We look for the biaxial strain in the (001) plane that brings the volume per atom of CdCu2SnO4 (C2/m) to 13.706 Å³. A deviation of 0.020 Å³ is allowed. The method is PBEsol, in GPAW. The available settings are -2, -1, 0, +1 and +2 %, and no others.

We begin at 0 % and get 13.839 Å³. At this point the value is too high. The next setting follows from a known fact: stretching a crystal usually gives it more volume. So we take -2 %. This gives 13.579 Å³. The last two runs give a straight line. It reaches the target at about -1.0 %. We run at -1 %, the nearest setting, and get 13.714 Å³. The value lies within the tolerance, so we stop.